This section finds, by PBEsol calculations in the unnamed code, the biaxial strain in the (110) plane at which the volume per atom of VO2 (rutile) comes within 0.020 Å³ of 9.733 Å³. Calculations are available only at -0.75, 0, +0.75 and +1.5 %.

An initial calculation at 0 % gives 9.610 Å³. The result is too low. The next setting, +1.5 %, was taken on the side indicated by the fact that stretching a crystal usually gives it more volume. It gave 9.846 Å³. The straight line through the previous two results meets the target at roughly +0.78 %, so the next run is at +0.75 %, the closest setting available. It gives 9.727 Å³. This meets the target within the tolerance. No further runs were made.